Using LDA in GPAW, runs at several settings of strain along [0001] under uniaxial stress are made until the density of BiSb (R3m) lies within 0.010 g/cm³ of 8.742 g/cm³. Only the following settings are available: 0, +1.5, +3 and +4.5 %.

A first calculation at +1.5 % yields 8.701 g/cm³.
Next step: 0 %, chosen because the value is too low and stretching a crystal usually lowers its density. This run gives 8.766 g/cm³.
As the target of 8.742 g/cm³ sits between the results of the neighbouring settings 0 % and +1.5 % and neither is within the tolerance, no setting fits. 0 % is the closer of the two, at 8.766 g/cm³. Drawing a straight line between the two results, the target would be met at about +0.6 %.